Films that contain indium: a search by surface energy

Using PET-OMAD-S in UPET, I calculate the surface energy of 8 films that contain indium one by one until one comes to 1.50 J/m², within 0.02 J/m².

The table below lists the mean nearest-neighbour distance of each candidate, taken from earlier calculations.

```
candidate,crystal structure,film,mean nearest-neighbour distance (Å)
GaIn5N6(10-10),P31m,5.2 Å,2.0312
AlIn2Sb2As(11-20),P3m1,6.6 Å,2.6473
In2S3(10-10),R-3c,5.7 Å,2.4244
AlInP2(11-20),P3m1,8.0 Å,2.3846
In3Sb2P(11-20),P3m1,8.9 Å,2.6756
InAg(11-20),P3m1,9.4 Å,2.7828
GaIn4As5(11-20),R3m,8.5 Å,2.5706
Ga2InAsP2(010),Imm2,18.0 Å,2.3993
```

For films that contain indium, a larger mean nearest-neighbour distance has mostly gone with a lower surface energy in earlier results, and this guides my choice. I begin the search with Ga2InAsP2(010) and obtain 0.82 J/m². The result is below the target. I therefore choose GaIn5N6(10-10), with a smaller mean nearest-neighbour distance of 2.0312 Å, and get 1.51 J/m². The result for GaIn5N6(10-10) is 1.51 J/m², which meets the target. I stop here after two runs.